Screening crystals of space group Pm-3m for a chosen heat capacity at 300 K

The target is a heat capacity at 300 K of 24.44 J/(K·mol of atoms), within 0.20 J/(K·mol of atoms), among 12 crystals of space group Pm-3m. Each candidate is calculated separately with PBEsol in VASP.

Known values of volume per atom from earlier calculations:

| candidate | volume per atom (Å³) |
|---|---|
| ZrTi3N4 | 10.1 |
| Co3NiSi8 | 12.6 |
| K8Se3S | 35.9 |
| K4Br3Cl | 34.1 |
| Mg3CdO4 | 10.6 |
| Na4IBr3 | 27.8 |
| La4P3Se | 26.8 |
| Rb4IBr3 | 42.5 |
| Ti3InN4 | 10.2 |
| BaSr3O4 | 18.0 |
| La4Sb3As | 32.3 |
| K4IBr3 | 37.5 |

The choice is guided by earlier results for crystals of space group Pm-3m: where the volume per atom is larger, the heat capacity at 300 K is mostly higher as well. The first result, for Rb4IBr3, is 26.30 J/(K·mol of atoms). This is above the target. A candidate with a smaller volume per atom should help, and K4Br3Cl has one, at 34.1 Å³. Its result is 25.98 J/(K·mol of atoms). This is more than the target, which points toward a smaller volume per atom. La4P3Se, with 26.8 Å³, gives 24.13 J/(K·mol of atoms). The last two results, joined by a straight line, suggest a volume per atom of about 28.0 Å³. Among the rest, Na4IBr3 (27.8 Å³) is nearest. It gives 25.94 J/(K·mol of atoms). Of all four runs, the one closest to the goal was that of La4P3Se, at 24.13 J/(K·mol of atoms). By the results so far and the guiding rule, the crystal sought should have a volume per atom between 26.8 Å³ and 27.8 Å³, yet no candidate still untried lies there, and the search ends.